The target is a volume per atom of 17.92 Å³ for Si (R-3), within 0.05 Å³, and the setting to be found is the biaxial strain in the (0001) plane. All runs use PBEsol in SIESTA. Calculations can be run only at the following settings: -2, -1, 0, +1 and +2 %.

The search begins at +1 %. The result is 18.29 Å³.

The value so far is too high. Since stretching a crystal usually gives it more volume, the next run moves to −1 %, which gives 17.79 Å³.

Because the target lies between the values found at −1 % and +1 %, the setting 0 % in between is tried. It gives 18.03 Å³.

The target of 17.92 Å³ falls between the results of neighbouring settings −1 % and 0 %. Neither of these is within the tolerance, and there is no setting in between, so the search stops here. The closer of the two is 0 %, with 18.03 Å³. On a straight line between the two results, 17.92 Å³ would be reached at about −0.5 %.